# Target formation energy for NaSrP (P-62m): search over the share of Sr replaced by Ba

The formation energy of NaSrP (P-62m) is to be brought to -0.7915 eV/atom, within 0.0020 eV/atom, by choice of the share of Sr replaced by Ba. Runs at several settings are calculated with PBEsol in VASP. Runs can be performed at the following settings only: 0, 33.3, 66.7 and 100 %.

The first run is made at 33.3 %, and -0.7999 eV/atom is obtained. The result is too low, and the direction cannot be told from a single run. At 100 %, -0.7833 eV/atom is then found. A straight line through the last two runs reaches the target at about 67 %. The nearest available setting, 66.7 %, gives -0.7905 eV/atom. With this, the target of -0.7915 eV/atom is met within the tolerance, and the search is ended.